## In search of the right pressure: the lattice parameter c of Hf4WSi5 (R-3m)

At which pressure does the lattice parameter c of Hf4WSi5 (R-3m) reach 44.6585 Å, within 0.0500 Å? Calculations with PBEsol in VASP are used to answer this question. Calculations are available only at the following settings: 0, 3, 6, 9 and 12 GPa.

The search begins at 0 GPa, where the result is 45.2478 Å. It is well established that pressure usually shortens the lattice parameters. As the current result was too high, the setting 6 GPa was the sensible next choice, and it returned 44.6761 Å. This meets the target within the tolerance, and two runs were needed in all.